Here is the search for a change in volume per atom of 2.4 %, within 0.2 %, among 9 point defects in crystals that contain sulfur. The change in volume per atom was calculated for one candidate at a time, with PBE+D3(BJ) in Quantum ESPRESSO.

From earlier calculations, the distance to the site's neighbours of each candidate is as follows:

| candidate | crystal structure | defect | mean distance to neighbours (Å) |
|---|---|---|---|
| In4Se3S | C2/m | 12.5% Pb | 2.845 |
| Ga4Te2SeS | P3m1 | Sb-doped, cell of 32 atoms | 2.625 |
| SnSeS | P-3m1 | I-doped, cell of 24 atoms | 3.039 |
| GaIn3Se3S | P3m1 | C-doped, cell of 32 atoms | 2.008 |
| Sb2SeSI2 | P2_1/m | 25% Pb | 3.114 |
| Ga4TeSe2S | P3m1 | 12.5% P | 2.336 |
| Ga6In2Se5S3 | P3m1 | 16.7% Cd | 2.623 |
| Sb2AsS2 | C2/m | Te-doped, cell of 30 atoms | 2.830 |
| Ga4SeS3 | P3m1 | 25% Zn | 2.304 |

Within point defects in crystals that contain sulfur, earlier results point to a larger change in volume per atom for those with a larger distance to the site's neighbours in most cases, so I used that as a guide.

First up was I-doped SnSeS, at 3.4 %. That is too high, so the next candidate had a smaller distance to the site's neighbours: In4Se3S with 12.5% Pb, at 2.845 Å. It gave 2.4 %. So this is the crystal in question, and the search ended after two runs.